For BP (zinc blende), the aim is a maximum zone-centre phonon frequency without LO shift of 823 cm⁻¹ within 3 cm⁻¹, reached by varying the pressure. The runs use PBEsol in VASP. Calculations are available only at the settings 0, 3, 6 and 12 GPa.

The opening run is made at 6 GPa and gives 837 cm⁻¹. To learn which way to move from a value above the target, a second calculation is carried out at 0 GPa. It gives 810 cm⁻¹.

Following a straight line through the two latest results leads to about 2.9 GPa. The nearest setting, 3 GPa, produces 824 cm⁻¹. This value lies within the tolerance of the target, so the search stops here.

The following table gives all runs in the order in which they were carried out.

```
pressure (GPa),"max. phonon at Γ, no LO shift (cm⁻¹)"
6,837
0,810
3,824
```